**Finding the pressure that gives InP (wurtzite) a chosen minimum direct gap**

This example asks at which pressure the minimum direct gap of InP (wurtzite) equals 1.189 eV, to within 0.008 eV. We answer it by calculations in GPAW 26.7.0 with HSE06@PBE. The crystal structures were relaxed beforehand with PBE, a different method from the one used for these values. Calculations are available only at the following settings: 0, 0.5, 1 and 1.5 GPa.

The first run, at 0 GPa, gives 1.136 eV.

Since the first run already sat at one end of the range of settings and its value was too low, the remaining candidates all lie on one side of it. Of these, 0.5 GPa comes next, and it gives 1.189 eV. That is close enough to 1.189 eV, and the search stops after two runs.